**Screening films that contain scandium for a target density of states near the Fermi level**

The task is to find which of 9 films that contain scandium has a density of states near the Fermi level of 1.31 states/eV per atom, within 0.04 states/eV per atom. The density of states near the Fermi level is calculated for one candidate at a time with PBE in Quantum ESPRESSO 7.5. Earlier calculations give the following values of mean nearest-neighbour distance for the candidates.

| candidate | crystal structure | film | mean nearest-neighbour distance (Å) |
|---|---|---|---|
| LiSc2Pt(110) | Heusler | 9.3 Å | 2.76 |
| ScHf3(0001) | – | 10 Å, Hf at the surface | 2.99 |
| Sc3PSe2(110) | – | 12 Å, P at the surface | 2.64 |
| Sc2BC2(110) | – | 9 Å, Sc at the surface | 1.77 |
| Sc5PN4(001) | I4/m | 7.1 Å | 2.21 |
| LiSc2Ga2(100) | P4/mbm | 6.9 Å | 2.71 |
| ScRu(110) | CsCl type | 6.8 Å | 2.73 |
| ScZr3Si4(100) | Imm2 | 3.8 Å | 2.58 |
| Sc2Pb(10-10) | P6_3/mmc | 4.4 Å | 3.03 |

Earlier results for films that contain scandium show that those with a larger mean nearest-neighbour distance mostly have a higher density of states near the Fermi level. This guides the choice of candidates.

The search begins with Sc2Pb(10-10), which gives 1.53 states/eV per atom.

As the result lies above the target, LiSc2Pt(110) is chosen next for its smaller mean nearest-neighbour distance of 2.76 Å. It yields 1.04 states/eV per atom.

A straight line through the last two results places the target at a mean nearest-neighbour distance of about 2.91 Å. Of the remaining candidates, ScHf3(0001) comes closest, at 2.99 Å, and gives 1.32 states/eV per atom.

The result agrees with the target of 1.31 states/eV per atom within the tolerance, and this crystal is therefore the one that was sought.